# Search over pressure for a specified density of Th2P2SeS (P2_1/m)

At what pressure does Th2P2SeS (P2_1/m) have a density of 8.03 g/cm³, within 0.02 g/cm³? This is determined by calculation, using r2SCAN in the unnamed code. Runs are limited to 0, 1, 2, 3 and 4 GPa, and no intermediate settings are available.

We began at 0 GPa, which gives 7.80 g/cm³. The result stands too low, and pressure raises the density. On that basis 2 GPa is chosen next and gives 7.96 g/cm³. On a linear estimate the target lies at roughly 2.9 GPa, so the next run was at 3 GPa. It gives 8.03 g/cm³. The result is within tolerance of the target of 8.03 g/cm³, and the search closes here.